Which strain along a shortest lattice vector under uniaxial stress brings BiSbSe3 (single layer) to the desired ionisation energy

The task was to determine the strain along a shortest lattice vector under uniaxial stress that brings the ionisation energy of BiSbSe3 (single layer) to 5.698 eV within 0.002 eV. I used PBE in GPAW 26.7.0 for this. As it stands, we can compute results at -2, -1, 0, +1 and +2 % and at no other settings.

The first run, at +2 %, gave 5.703 eV.

With the extreme setting of the first run giving too high a result, every remaining candidate lay on a single side of it. Of these, 0 % was tried next, and the calculation returned 5.687 eV.

The last two runs, joined by a straight line, suggest about +1.4 %. At +1 %, the nearest setting available, the result was 5.697 eV.

With this result the target is met within the tolerance, after three runs.